Using PBE in VASP, we go through 15 crystals of space group C2/m that contain sulfur one at a time, looking for a volume per atom of 27.76 Å³ within 0.40 Å³.

The mean atomic mass is already known for every candidate, as listed below.

| candidate | mean atomic mass (u) |
|---|---|
| TiPt2SnS8 | 67.77 |
| K2LaLuS4 | 65.04 |
| SnPbTeS | 121.39 |
| ZrHfTi2S8 | 51.83 |
| CuSbS2 | 62.36 |
| ZnTl2SnS4 | 90.14 |
| Ti2WSnS8 | 54.56 |
| Zn6Se5S | 68.27 |
| Mg4ZnS5 | 32.29 |
| Zn2Si2Te3S3 | 66.59 |
| MgFeS2O8 | 22.69 |
| Pt2MoSnS8 | 71.78 |
| HfTi2SnS8 | 54.12 |
| ZnPb5Se2S4 | 115.63 |
| Pb2SO5 | 65.81 |

For crystals of space group C2/m that contain sulfur, earlier results suggest a simple rule: a higher mean atomic mass mostly means a larger volume per atom. We follow it here.

We begin with SnPbTeS, which gives 29.86 Å³. Since the result is above the target, we pick ZnPb5Se2S4, with a lower mean atomic mass of 115.63 u. Result: 27.50 Å³. So this is the crystal we wanted, and the search ends here.